The question is which of 14 gallium-doped crystals that contain nitrogen reaches a change in volume per atom of 2.395 % to within 0.100 %. Candidates are calculated one after another with PET-MAD-S 1.6 in UPET 0.3.1.

The table below lists the distance to the site's neighbours of each candidate, taken from earlier calculations.

| candidate | crystal structure | defect | mean distance to neighbours (Å) |
|---|---|---|---|
| Sc6In2CN | Fm-3m | Ga-doped, cell of 40 atoms | 3.14 |
| YSc2N3 | Immm | Ga-doped, cell of 30 atoms | 2.31 |
| ScAlN2 | C2/m | Ga-doped, +1% biaxial strain in the (001) plane, cell of 32 atoms | 2.17 |
| Li4ZnH3N3 | Imm2 | Ga-doped, cell of 44 atoms | 1.98 |
| Al2PN | R3m | Ga-doped, cell of 52 atoms | 1.97 |
| Sc3InN4 | Pmmm | Ga-doped, cell of 32 atoms | 2.21 |
| AlN | P6_3/mmc | Ga-doped, cell of 32 atoms | 2.02 |
| YSc5N6 | P2/m | Ga-doped, cell of 24 atoms | 2.23 |
| Si3Ge3N8 | Pm | Ga-doped, cell of 28 atoms | 1.87 |
| ZnSiN2 | R3m | Ga-doped, cell of 28 atoms | 1.84 |
| Si2GeSn3N8 | Pm | Ga-doped, cell of 28 atoms | 1.91 |
| YSc2InN4 | I4/mmm | Ga-doped, cell of 32 atoms | 2.31 |
| In2PN | P3m1 | Ga-doped, cell of 36 atoms | 2.18 |
| BN | wurtzite | Ga-doped, cell of 72 atoms | 1.80 |

The choice is guided by earlier results for gallium-doped crystals that contain nitrogen: in most of them, a larger distance to the site's neighbours is accompanied by a smaller change in volume per atom.

The search starts with Ga-doped AlN, which gives 0.761 %. Since the value lies below the target, Ga-doped BN is chosen for its smaller distance to the site's neighbours of 1.80 Å. Its result is 2.333 %. This is the crystal that was sought, and the search ends.